Which of 11 antimony-doped crystals has a change in volume per atom of -0.9 %, within 0.1 %? Change in volume per atom is calculated for one candidate at a time with PBEsol in VASP.

The distance to the site's neighbours of each candidate is known from earlier calculations:

| candidate | crystal structure | defect | mean distance to neighbours (Å) |
|---|---|---|---|
| Cd2GeSnO6 | R3 | Sb-doped, cell of 40 atoms | 2.0067 |
| Si9Ge | I-4 | Sb-doped, cell of 30 atoms | 2.5758 |
| RuSi | CsCl type | Sb-doped, cell of 32 atoms | 2.6031 |
| Si4GeC3 | Amm2 | Sb-doped, cell of 32 atoms | 2.4132 |
| Zn2SiO4 | I-42d | Sb-doped, cell of 28 atoms | 1.9759 |
| GeNi2O4 | spinel | Sb-doped, cell of 28 atoms | 2.0067 |
| SiGeSn2O8 | Cmmm | Sb-doped, cell of 24 atoms | 2.0606 |
| SnS2 | I-42d | Sb-doped, cell of 30 atoms | 2.5081 |
| CdHg2Te2Se | P3m1 | Sb-doped, cell of 24 atoms | 2.7237 |
| Pb6Te5Se | P2/m | Sb-doped, cell of 24 atoms | 3.1445 |
| BaCu2As2 | I4/mmm | Sb-doped, cell of 25 atoms | 2.6337 |

Trend used for selection, valid for antimony-doped crystals: a larger distance to the site's neighbours usually goes with a smaller change in volume per atom, according to earlier results.

The first candidate is Sb-doped Zn2SiO4. Its change in volume per atom is 5.0 %.

Above target. A candidate with a larger distance to the site's neighbours is taken: Sb-doped Pb6Te5Se, distance to the site's neighbours = 3.1445 Å, giving -0.9 %.

This crystal fits the search, which ends after two runs.